This section seeks the shear strain between [1-100] and [0001] that brings the minimum direct gap of SiC (R3m) to 2.736 eV, within 0.010 eV. The calculations are done with PBE+D3(BJ) in CP2K 2026.2. Relaxed structures were taken from a prior step with PBE. Within this work, runs are possible at 0, +1.5, +3 and +4.5 % and at no other settings.

A first run is made at 0 % and gives 2.875 eV.
A value that is too high at an end of the range leaves just one direction to go. So the search moves to +1.5 %. This run gives 2.829 eV.
From a straight line through the last two points, about +4.5 % should reach the target. Running at the nearest setting, +4.5 %, gives 2.708 eV.
Between +1.5 % and +4.5 % the target must be reached, so a run is made at +3 %, giving 2.774 eV.
The search ends without a match. Between +3 % and +4.5 %, which are neighbours among the available settings, the result passes the target of 2.736 eV, yet both values stay outside the tolerance. Of the two, +4.5 % comes closest, at 2.708 eV, and linear interpolation places the target near +3.9 %.